Our aim is a crystal with a formation energy of -0.64 eV/atom, within 0.09 eV/atom, among 8 crystals of space group P4/mmm. We calculate candidates one after the other with PBEsol in VASP 6.6.1.

Each candidate comes with a known mean atomic mass, listed below.

<table>
<tr><th>candidate</th><th>mean atomic mass (u)</th></tr>
<tr><td>PtRhMo6</td><td>109</td></tr>
<tr><td>NaLaTiSnO6</td><td>42</td></tr>
<tr><td>SrHf2ZnO6</td><td>61</td></tr>
<tr><td>SrCaCu2O4</td><td>40</td></tr>
<tr><td>Al2CoPt</td><td>77</td></tr>
<tr><td>CsLaPb2O6</td><td>78</td></tr>
<tr><td>CrReO6</td><td>42</td></tr>
<tr><td>La2CoSiO6</td><td>46</td></tr>
</table>

Among crystals of space group P4/mmm, a higher mean atomic mass mostly goes with a higher formation energy, according to earlier results. The search uses this to pick candidates.

The search begins with NaLaTiSnO6. Its formation energy is -2.67 eV/atom. We are below the target and move to a higher mean atomic mass: CsLaPb2O6, at 78 u, yields -1.67 eV/atom. Too low. We therefore turn to PtRhMo6, whose mean atomic mass is higher at 109 u, and obtain -0.02 eV/atom. The search ends without a match. The results so far and the rule that guides the search place the wanted crystal at a mean atomic mass between 78 u and 109 u, but none of the untried candidates falls in that range. The closest result is that of PtRhMo6, at -0.02 eV/atom.